We run VASP with PBE+D3(BJ) on TaPtSe4 (P2/m) and change the pressure until the lattice parameter b lands on 3.6133 Å, within 0.0020 Å. We can only run calculations at 0, 1, 2 and 3 GPa, so those are the settings we have to work with.

Running first at 3 GPa, we get 3.5899 Å. Right now we are too low. Here the physics helps: pressure usually shortens the lattice parameters. That points us to 2 GPa, which gives 3.6015 Å. Fitting a straight line to the last two results, we land at roughly 1.0 GPa. The closest setting is 1 GPa, and there we get 3.6136 Å. That falls inside the tolerance around the target, and we are done after three runs.

The table below lists every run from above, in the order we ran them.

```
pressure (GPa)   b (Å)
3               3.5899
2               3.6015
1               3.6136
```